## Finding the biaxial strain in the (0001) plane that gives Ge3N4 (P6_3/m) the wanted band gap

The question here is what biaxial strain in the (0001) plane brings the band gap of Ge3N4 (P6_3/m) to 3.631 eV, to within 0.040 eV. Calculations with HSE06@PBE in GPAW 26.7.0 answer it. The geometries used here were relaxed with PBEsol first. Calculations were possible at -1.2, 0, +1.2 and +2.4 %, and at no other settings.

The first calculation, at 0 %, gives 3.430 eV. That's too low, and one run doesn't show which way to go, so the next is at -1.2 %. It gives 3.652 eV. This one is inside the tolerance, and the search ends with two runs.